For Sn2SeS3 (C2), we want the share of Sn replaced by Ge that gives a density of 3.756 g/cm³ within 0.020 g/cm³. Calculations with PBEsol in VASP 6.6.1 settle this. Only the settings 0, 25, 50, 75 and 100 % are available for runs.

Our first run is at 25 %. It yields 3.930 g/cm³. The value is above the target. Since one run gives no direction, we try 50 % next, which gives 3.852 g/cm³. From the last two runs, a linear estimate places the target at about 81 %. At 75 %, the nearest available setting, we obtain 3.746 g/cm³. This result is close enough to 3.756 g/cm³, so we stop here.